# Crystals of space group Pm that contain arsenic screened by shear modulus

The search covers 12 crystals of space group Pm that contain arsenic. Goal: a shear modulus of 25 GPa, within 1 GPa. Each candidate is run separately with PET-OMAD-S in UPET.

Earlier calculations give the mean nearest-neighbour distance of each candidate:

```json
[
  {"candidate": "RbLaAl2As2", "mean nearest-neighbour distance (Å)": 2.7645},
  {"candidate": "Al3InAs4", "mean nearest-neighbour distance (Å)": 2.4736},
  {"candidate": "Cu6SbAsS8", "mean nearest-neighbour distance (Å)": 2.2642},
  {"candidate": "Al7InSb3As2P3", "mean nearest-neighbour distance (Å)": 2.4478},
  {"candidate": "In4B2AsP5", "mean nearest-neighbour distance (Å)": 2.2359},
  {"candidate": "KLaAl2As2", "mean nearest-neighbour distance (Å)": 2.7423},
  {"candidate": "Ga2InBAs4", "mean nearest-neighbour distance (Å)": 2.2931},
  {"candidate": "AlIn3Sb2As2", "mean nearest-neighbour distance (Å)": 2.6020},
  {"candidate": "B12Bi2SbAs3P6", "mean nearest-neighbour distance (Å)": 2.0289},
  {"candidate": "AlGaIn2Sb2As2", "mean nearest-neighbour distance (Å)": 2.5499},
  {"candidate": "NaLaAl2As2", "mean nearest-neighbour distance (Å)": 2.6765},
  {"candidate": "Al2Ga6Sb2AsP5", "mean nearest-neighbour distance (Å)": 2.3946}
]
```

For crystals of space group Pm that contain arsenic, a larger mean nearest-neighbour distance has mostly come with a lower shear modulus in earlier results, and the choice uses this.

The first candidate is Al7InSb3As2P3. Its shear modulus comes out as 32 GPa. Too high. A crystal with a larger mean nearest-neighbour distance comes next: AlGaIn2Sb2As2, at 2.5499 Å. It gives 25 GPa. The search ends here, after two runs. This crystal is the one sought.